## Finding a match for a given Debye temperature in crystals of space group P-4m2 that contain tungsten

Search among 11 crystals of space group P-4m2 that contain tungsten for a Debye temperature of 453 K, tolerance 9 K. Method: PET-OMat-S in UPET 0.3.1, one candidate per run.

From earlier calculations, the mean nearest-neighbour distance of every candidate is known. It is listed below.

```
candidate  mean nearest-neighbour distance (Å)
RuW7                                    2.5967
TiV3W8                                  2.7628
Co4Ni3W                                 2.4981
ZrHf2WO8                                2.1082
WSnS4                                   2.4928
Zr2HfWO8                                2.1121
Hf3WO8                                  2.1033
Zr3WO8                                  2.1159
Li12WMoN8                               1.9759
Pt2WMo5                                 2.5701
TaW7                                    2.6266
```

Earlier results on crystals of space group P-4m2 that contain tungsten are used here. In that group, the Debye temperature is mostly lower where the mean nearest-neighbour distance is larger.

We start with TaW7. Result: 330 K. The result is below target. We move to a smaller mean nearest-neighbour distance and pick Co4Ni3W (2.4981 Å). Result: 450 K. That matches the target of 453 K. This is the crystal sought.